**Matching a target band gap within crystals of space group R-3**

Using PBE in ABINIT 10.8.3, the band gap was computed candidate by candidate to find, among 12 crystals of space group R-3, one at 4.92 eV within 0.20 eV. Each candidate is listed below together with its known mean atomic mass.

\begin{tabular}{lr}
\hline
candidate & mean atomic mass (u) \\
\hline
Li6WO6 & 25 \\
LiAsF6 & 24 \\
Na2TaSbO6 & 44 \\
TiFeO3 & 30 \\
HfMoH2O6 & 37 \\
GePbB2O6 & 40 \\
SrSnB2O6 & 32 \\
Mo6PbS8 & 69 \\
AgMo6S8 & 63 \\
Al2O3 & 20 \\
MgSnO3 & 38 \\
LiNbO3 & 30 \\
\hline
\end{tabular}

The selection relied on a trend observed earlier for crystals of space group R-3: where the mean atomic mass was higher, the band gap was mostly smaller. First, 5.69 eV was obtained for Al2O3. As the result was too high, Li6WO6 followed, with a higher mean atomic mass of 25 u. It gave 3.38 eV. The last two results, joined by a straight line, pointed to a mean atomic mass of about 22 u. Among those left, LiAsF6 was closest at 24 u, and it gave 5.04 eV. This value fell within the tolerance, so the crystal was accepted and the search was concluded.